### Setting biaxial strain in the (100) plane to reach a given band gap in RbK5S6 (Amm2)

Task: find the biaxial strain in the (100) plane at which the band gap of RbK5S6 (Amm2) reaches 1.207 eV, within 0.006 eV. Calculations with LDA in GPAW. Before the runs, all structures had been relaxed with PBE. Runs are available only at -4.5, -3, -1.5 and 0 %.

Run 1, at 0 %: 1.234 eV. Result of the first run is above the target. That run already sat at the limit of the range, so the search can only move one way. -1.5 % gives 1.204 eV. The result is close enough to 1.207 eV. Search ends.